This search covers 10 crystals that contain fluorine and looks for a maximum zone-centre phonon frequency without LO shift of 432.1 cm⁻¹ within 10.0 cm⁻¹, using PBE as implemented in the unnamed code for one candidate after another. The following table collects the mean nearest-neighbour distance of the candidates from earlier calculations.

<table>
<tr><th>candidate</th><th>structure</th><th>mean nearest-neighbour distance (Å)</th></tr>
<tr><td>LaF3</td><td>Pnma</td><td>2.47</td></tr>
<tr><td>NaGaF4</td><td>I-4m2</td><td>1.94</td></tr>
<tr><td>CsTlBrF2</td><td>Imm2</td><td>2.56</td></tr>
<tr><td>InF3</td><td>R-3c</td><td>2.10</td></tr>
<tr><td>Ag3Br2F</td><td>P-3m1</td><td>2.73</td></tr>
<tr><td>ScHF</td><td>half-Heusler</td><td>2.21</td></tr>
<tr><td>BaF2</td><td>Pnma</td><td>2.65</td></tr>
<tr><td>CaF2</td><td>Pnma</td><td>2.33</td></tr>
<tr><td>SrF2</td><td>Pnma</td><td>2.48</td></tr>
<tr><td>CoNiF4</td><td>Cmmm</td><td>2.03</td></tr>
</table>

Earlier results for crystals that contain fluorine show that those with a larger mean nearest-neighbour distance mostly have a lower maximum zone-centre phonon frequency without LO shift. We use this to guide the choice among the candidates.

First up is CsTlBrF2, with a result of 334.5 cm⁻¹.

Below target, so we go to LaF3, whose mean nearest-neighbour distance is smaller at 2.47 Å. Result: 431.5 cm⁻¹.

This is within the tolerance, so the search ends with this crystal after two runs.